Which of 11 crystals that contain phosphorus has a minimum direct gap of 3.277 eV, within 0.090 eV? The minimum direct gap was calculated with G0W0@PBE in VASP, one candidate at a time. The geometries used here come from an earlier relaxation with r2SCAN, not with the method that produced the tabulated values.

The candidates are listed below together with their mean atomic mass, which was already available.

```
candidate          mean atomic mass (u)
GaIn3As2P2 (Pmm2)                 78.25
AlP (wurtzite)                    28.98
AlGaIn2P4 (P-4m2)                 56.28
Al2SbP (P3m1)                     51.67
InP (wurtzite)                    72.90
BP (wurtzite)                     20.89
Al2AsP (Pmn2_1)                   39.96
GaP (wurtzite)                    50.35
ZrTiCo2P2 (P-4m2)                 53.15
Ga3InP4 (P-4m2)                   55.99
AlGa5As4P2 (Pmm2)                 61.44
```

For crystals that contain phosphorus, previous calculations suggest a simple rule: where the mean atomic mass is higher, the minimum direct gap is mostly smaller. The next candidate is picked accordingly. The first candidate is GaP, whose minimum direct gap comes out at 2.136 eV. That is too low, so a crystal with a lower mean atomic mass comes next: AlP, with a mean atomic mass of 28.98 u. It gives 3.334 eV. This crystal is the one we were looking for, so the search stops here.